# MgZnO2 (P4/mmm): biaxial strain in the (110) plane required for a specified maximum zone-centre phonon frequency without LO shift

For MgZnO2 (P4/mmm), the biaxial strain in the (110) plane is varied until the maximum zone-centre phonon frequency without LO shift reaches 484 cm⁻¹ within 2 cm⁻¹. All runs use PBEsol in GPAW. The set of permitted settings is limited to 0, +0.8, +1.6 and +2.4 %.

A first calculation at 0 % gives 499 cm⁻¹. With the first run at an end of the range and its value too high, only one direction is left to explore. The workflow continues with +0.8 %: 483 cm⁻¹. With this result inside the tolerance, the workflow finishes after two runs.